To find which of 11 crystals of space group Pm has a mean nearest-neighbour distance of 2.89 Å within 0.02 Å, candidates are calculated one at a time with PBE+D3(BJ) in VASP 6.6.1.

Already available for all candidates is the mean atomic mass, listed here:

| candidate | mean atomic mass (u) |
|---|---|
| Sn4Te3SeS4 | 88.74 |
| TaRe2WTe8 | 146.50 |
| ZrSnP2I2 | 87.61 |
| TiSnP2I2 | 80.39 |
| Bi4SbAs3Te6Se6 | 121.09 |
| ZrHfSe3S3 | 75.35 |
| NbGaSe2S2 | 64.12 |
| HfSnP2I2 | 102.16 |
| InSb3Te6 | 124.57 |
| LuNbP2I2 | 97.27 |
| ZrSn3Te2Se6 | 98.03 |

Earlier results for crystals of space group Pm show that those with a higher mean atomic mass mostly have a larger mean nearest-neighbour distance. This guides the choice of the next candidate.

For the first candidate, Sn4Te3SeS4, the result is 2.60 Å.

To bring the value up, a crystal with a higher mean atomic mass is chosen: InSb3Te6, at 124.57 u. It gives 3.00 Å.

By a linear estimate from the last two results, the target lies near a mean atomic mass of 114.72 u. The closest remaining candidate is Bi4SbAs3Te6Se6 (121.09 u), which gives 2.89 Å.

That matches the target of 2.89 Å, and the search stops with this crystal.